To find the biaxial strain in the (0001) plane at which the density of Cd (hcp) is 8.194 g/cm³, within 0.010 g/cm³, I ran a series of calculations with PBE in GPAW. The settings open to us are -2, -1, 0, +1 and +2 %, and no other values can be run.

The first setting was 0 %, with a result of 8.316 g/cm³.

The value so far was too high, and since stretching a crystal usually lowers its density, the next setting had to lie on the side that corrects this. I chose +1 %, which gave 8.226 g/cm³.

That step went the right way but not far enough, so I went further on to +2 %, which gave 8.191 g/cm³.

Since this lies within the tolerance, the search was complete after three runs.

To keep things in one place, I have collected all of those runs below, in the order they were made.

```
strain (%)  density (g/cm³)
0                     8.316
1                     8.226
2                     8.191
```